The aim was to identify, among 9 crystals of space group Pm, a crystal whose minimum optical phonon frequency equals 134.42 cm⁻¹ to within 3.00 cm⁻¹. Calculations at the PET-OMat-S level were run with UPET for one candidate at a time. From earlier calculations, the following values of bulk modulus are available for the candidates.

| candidate | bulk modulus (GPa) |
|---|---|
| Hf2TiNiSi8 | 110 |
| AlGa5As5P | 64 |
| Ti2V2Si3Ge | 149 |
| SiGeSnN4 | 145 |
| Pd2PtIrSi4 | 166 |
| Co3W3Si2GeSn | 184 |
| TiCo2PtSi4 | 157 |
| Cd3PbSe2S2 | 42 |
| MnFe2CoB4 | 251 |

The selection is guided by earlier results for crystals of space group Pm, in which a higher bulk modulus mostly went with a higher minimum optical phonon frequency.

The search was started with AlGa5As5P. Its minimum optical phonon frequency was found to be 53.80 cm⁻¹.

A result below the target was obtained, so Pd2PtIrSi4 was selected, having a higher bulk modulus of 166 GPa. The calculation gave 63.66 cm⁻¹.

Since the last result was too low, a candidate with a higher bulk modulus was taken. For MnFe2CoB4 (251 GPa), 196.45 cm⁻¹ was obtained.

The value exceeds the target. Accordingly, Co3W3Si2GeSn, whose bulk modulus is lower at 184 GPa, was calculated next and yielded 74.47 cm⁻¹.

The search was stopped after four runs. As follows from the results collected and the rule applied, the wanted crystal should have a bulk modulus between 184 GPa and 251 GPa. No candidate in this interval remains to be tried. Of the values obtained, 74.47 cm⁻¹ for Co3W3Si2GeSn came closest to 134.42 cm⁻¹.